Among 14 crystals of four elements, we want the one whose transverse speed of sound lies within 0.1 km/s of 2.0 km/s. We calculate the transverse speed of sound for one candidate at a time with PBEsol, using the unnamed plane-wave code.

From earlier calculations, the volume per atom of each candidate is already known:

```
candidate   structure  volume per atom (Å³)
Ba2Ag2BiAs      P-3m1                  29.4
SiGeSn2O8        Cmm2                  10.3
Sr2CdSe2F2      P-4m2                  21.7
Al2GaAg3S6       P31m                  18.0
SrTi2PbO6        Pmm2                  12.1
NaH3SO5            Cc                  10.8
AlGaIn2S6          R3                  19.7
CdAg2SnTe4      I-42m                  32.8
CdPtTeSe       P4/mmm                  21.6
Ga2Cu2SeS3         C2                  19.0
ZnH4SN2          P2_1                  10.0
Ga4SiGeS2         I-4                  21.6
TiAlWC          P-6m2                  13.2
Hf2TiSiO8       I-4m2                  11.4
```

In earlier results for crystals of four elements, candidates with a larger volume per atom mostly showed a lower transverse speed of sound. That trend guides the selection here. Starting with SrTi2PbO6, we obtain 3.3 km/s. Too high. We move to a crystal with a larger volume per atom, namely Sr2CdSe2F2 (21.7 Å³), which gives 2.3 km/s. Since the value is too high, the next choice is Ba2Ag2BiAs, whose volume per atom of 29.4 Å³ is larger. It yields 1.9 km/s. That result is within the tolerance, so this crystal is the one sought.